At which pressure does the density of K (bcc) reach 1.24 g/cm³, within 0.02 g/cm³? To answer this, we ran PBEsol calculations in ABINIT. Keep in mind that results exist only at 0, 1, 2 and 3 GPa.

A first calculation at 0 GPa comes out at 0.91 g/cm³. The value so far is too low. Since pressure raises the density, the next setting to try is 1 GPa, which gives 1.10 g/cm³.

A linear estimate from the last two runs points to about 1.7 GPa. We use 2 GPa, the closest setting available, and get 1.24 g/cm³. That result is within the tolerance, which ends the search.